## Selecting among crystals of space group P3m1 by elastic constant C44

The search looks among 9 crystals of space group P3m1 for one with an elastic constant C44 of 67.75 GPa, within 2.00 GPa. Candidates are calculated one by one with r2SCAN in the unnamed plane-wave code. Below is the mean nearest-neighbour distance of each candidate, taken from earlier calculations.

\begin{tabular}{lr}
\hline
candidate & mean nearest-neighbour distance (Å) \\
\hline
GaBP2 & 2.083 \\
CdHg2Se3 & 2.668 \\
CdHg2S3 & 2.557 \\
ScAl3Ga2N6 & 1.918 \\
CdHg2Te3 & 2.843 \\
Si3Sn & 2.423 \\
Al2SbAs & 2.522 \\
AlGaBi2 & 2.751 \\
Zn3TeS2 & 2.378 \\
\hline
\end{tabular}

Among crystals of space group P3m1, a larger mean nearest-neighbour distance has mostly gone with a lower elastic constant C44 in earlier results. The search uses this to pick the next candidate.

1. A first calculation for Zn3TeS2 yields 26.19 GPa.
2. The target lies above this value, so ScAl3Ga2N6, at a smaller mean nearest-neighbour distance of 1.918 Å, is calculated next: 68.55 GPa.

This is the crystal sought. The search took two runs.